**GaB3P2N2 (Amm2): setting the lattice parameter a by changing the pressure**

The target is a lattice parameter a of 3.0440 Å for GaB3P2N2 (Amm2), with a tolerance of 0.0010 Å. The pressure is varied, and each setting is calculated with LDA in VASP 6.6.1. Only the values 0, 1.5, 3 and 4.5 GPa can be sampled in the calculations.

The search begins at 4.5 GPa, which gives 3.0233 Å. The value is too low at this point. We moved to 1.5 GPa, since pressure usually shortens the lattice parameters. The new value is 3.0367 Å. A straight line through the last two runs reaches the target at about -0.1 GPa. The nearest available setting is 0 GPa, which gives 3.0435 Å. This is within the tolerance of the target. The search ends here.